Finding the biaxial strain in the (010) plane that gives Ba2Ta2O7 (Imma) a chosen mean nearest-neighbour distance

Here the task is to find the biaxial strain in the (010) plane that brings the mean nearest-neighbour distance of Ba2Ta2O7 (Imma) to 2.0849 Å, with a tolerance of 0.0007 Å. The runs are done with PET-MAD-S 1.6 in UPET. Runs are possible at 0, +0.75, +1.5 and +2.25 %, and at no other settings.

I begin at 0 %, which gives 2.0805 Å. The value so far is too low. Since stretching a crystal usually moves its atoms apart, I move to +1.5 %, which gives 2.0891 Å.

From a straight line through the two latest points I estimate about +0.77 %. So I run at +0.75 %, the nearest setting available, and find 2.0848 Å. That meets the target 2.0849 Å within the tolerance, and I stop.